To identify which of 10 point defects in crystals that contain tellurium reaches a change in volume per atom of 0.8 %, within 0.1 %, the candidates are calculated in turn with r2SCAN in VASP. For each candidate, the distance to the site's neighbours from earlier calculations is shown in the table.

```
candidate    crystal structure                      defect  mean distance to neighbours (Å)
ZnCdTeSe                   R3m  Sb-doped, cell of 28 atoms                            2.983
Cd5HgTe3S3                P3m1  As-doped, cell of 36 atoms                            2.577
GaInTe2                   R-3m  Cd-doped, cell of 28 atoms                            3.038
HgTe                  wurtzite  As-doped, cell of 36 atoms                            2.584
ZnCu2SiTe4               I-42m  Sn-doped, cell of 32 atoms                            2.599
Mg3Te2Se                 I-4m2                    16.7% Mn                            2.661
Zn3CdTe2Se2               Cmm2  Sb-doped, cell of 32 atoms                            2.909
GePbTeS                    R3m                    14.3% As                            2.569
ReMoTe2S2                 Imm2                    12.5% Bi                            2.985
SrHfSb2Te2                P4mm  In-doped, cell of 24 atoms                            3.064
```

It is known from earlier results for point defects in crystals that contain tellurium that the change in volume per atom is mostly larger when the distance to the site's neighbours is larger. The search is directed accordingly.

Sn-doped ZnCu2SiTe4 is calculated first and yields 0.0 %.

The result falls short of the target, and a candidate with a larger distance to the site's neighbours is therefore chosen, namely Mg3Te2Se with 16.7% Mn (2.661 Å). It yields -0.8 %.

For Mg3Te2Se with 16.7% Mn, the value departs from the target against expectation. Evidently more than the distance to the site's neighbours matters, and further candidates are calculated. As the value is too low, Sb-doped Zn3CdTe2Se2 is calculated next, its distance to the site's neighbours being larger at 2.909 Å. The result is 0.7 %.

This crystal matches the target of 0.8 %, and the search is stopped.